### Screening of films with (11-20) faces for a given ionisation energy

From a set of 14 films with (11-20) faces, a crystal with an ionisation energy of 5.52 eV, within 0.07 eV, is to be found. For this, LDA calculations in SIESTA are carried out on one candidate after another. Structural relaxation had been performed separately, with PBEsol, before the values reported here were computed.

Earlier calculations provide the band gap for every candidate. These values are given in the following table.

| candidate | crystal structure | film | band gap (eV) |
|---|---|---|---|
| InTlS2(11-20) | P6_3/mmc | 7.7 Å | 1.31 |
| Mg2TeS(11-20) | P3m1 | 4.3 Å | 2.48 |
| Zn4CdTe5(11-20) | R3m | 6.5 Å | 1.77 |
| Si3Sn(11-20) | P3m1 | 6.0 Å, H-capped | 2.00 |
| GeSe(11-20) | R3m | 21.5 Å | 0.46 |
| MgGeO3(11-20) | R-3 | 9.9 Å | 2.49 |
| LiTaO3(11-20) | R3c | 5.1 Å | 3.78 |
| Sn5Se4S(11-20) | R-3m | 8.4 Å | 0.69 |
| InAlN2(11-20) | R3m | 8.3 Å | 0.89 |
| SiGe(11-20) | wurtzite | 7.8 Å, H-capped | 1.66 |
| AlGa2N3(11-20) | P3m1 | 9.5 Å | 1.96 |
| InGaZnO4(11-20) | R3m | 8.3 Å | 1.46 |
| AlGaInSb3(11-20) | P3m1 | 8.9 Å | 0.74 |
| MgGaInO4(11-20) | R3m | 6.7 Å | 1.78 |

Earlier results show a trend for films with (11-20) faces: those with a larger band gap mostly have a higher ionisation energy. Candidates are chosen with this in mind. The search starts with AlGa2N3(11-20), for which the calculation gives 5.95 eV. Since the value exceeds the target, the next candidate should have a smaller band gap. The calculation for InGaZnO4(11-20), whose band gap is 1.46 eV, gives 6.37 eV. With InGaZnO4(11-20), the search moved away from the target rather than toward it, in contradiction to the rule of thumb. Evidently more than the band gap is involved. The search is carried on from here. To bring the result down, a candidate with a smaller band gap is needed. The next calculation is for GeSe(11-20), with a band gap of 0.46 eV, and gives 4.86 eV. From the last two results, a straight line gives a band gap of about 0.90 eV as the estimate for the target. The candidate closest to it among those remaining is InAlN2(11-20) (0.89 eV), for which the calculation gives 5.36 eV. The straight line defined by the two most recent results reaches the target at a band gap near 1.03 eV. Accordingly, InTlS2(11-20) is calculated next, its band gap of 1.31 eV being the closest among those left. The result is 5.50 eV. The crystal thus meets the target of 5.52 eV, and the search concludes.